## A search for a wanted band gap among crystals of space group Fddd that contain oxygen

This search covers 10 crystals of space group Fddd that contain oxygen. The target band gap is 1.87 eV, with a tolerance of 0.20 eV. One candidate at a time is calculated with PBEsol, using VASP.

We already have the mean nearest-neighbour distance of each candidate from earlier calculations. The values are as follows.

| candidate | mean nearest-neighbour distance (Å) |
|---|---|
| SnO2 | 1.928 |
| MgMn2O4 | 1.913 |
| Li2SO4 | 1.631 |
| Ag2SO4 | 1.719 |
| SiO2 | 1.616 |
| BiOF | 2.305 |
| CO2 | 1.373 |
| Na2SO4 | 1.730 |
| GeO2 | 1.731 |
| InOF | 2.145 |

Within crystals of space group Fddd that contain oxygen, crystals with a larger mean nearest-neighbour distance mostly show a smaller band gap. This comes from earlier results. It guides which candidate we try.

The search begins with SiO2, which gives 5.60 eV. This result is too high. A crystal with a larger mean nearest-neighbour distance is tried next. That is InOF, with a mean nearest-neighbour distance of 2.145 Å. It gives 1.44 eV. This result is too low. A crystal with a smaller mean nearest-neighbour distance is tried next. That is SnO2, with a mean nearest-neighbour distance of 1.928 Å. It gives 2.00 eV. This is within the tolerance of the target. This crystal is the one we were looking for.